Which of 12 crystals that contain aluminium has an effective hole mass of 0.065 mₑ, within 0.006 mₑ? We calculate the effective hole mass one candidate at a time with PBE+D3(BJ) in CP2K 2026.2. The crystal structures used here are relaxed beforehand with PBEsol. Earlier calculations give the band gap for every candidate, as the following table shows.

```
candidate    structure  band gap (eV)
AlGa8InAs10        P-4          0.407
Al5As2P3           R3m          1.407
Al8As7P           P3m1          1.729
AlGa4AsP4         Imm2          1.504
Al4Ga2As5P        P3m1          1.063
Al4GaAsP4          I-4          1.646
AlGa4P5          I-4m2          1.589
AlGaInP3            Cm          1.596
AlGa2As2P        I-4m2          1.330
LaAl2BiO6       P4/nbm          2.786
Al3AsP2           P3m1          1.399
Al4GaP5            I-4          1.680
```

For crystals that contain aluminium, earlier results link a larger band gap to a larger effective hole mass in most cases, and we pick candidates accordingly.

We begin with AlGa4P5 and obtain an effective hole mass of 0.237 mₑ. The result is too high. Next comes AlGa2As2P, whose band gap is smaller at 1.330 eV, and it yields 0.175 mₑ. A straight line through the last two results puts the target at a band gap of about 0.870 eV. Of the crystals left, Al4Ga2As5P comes nearest, with 1.063 eV. It gives 0.217 mₑ. The result for Al4Ga2As5P runs against the rule of thumb, so other factors besides the band gap play a part. Since the value is too high, we try AlGa8InAs10, which has a smaller band gap (0.407 eV). It gives 0.068 mₑ. This crystal meets the target of 0.065 mₑ, so the search ends after four runs.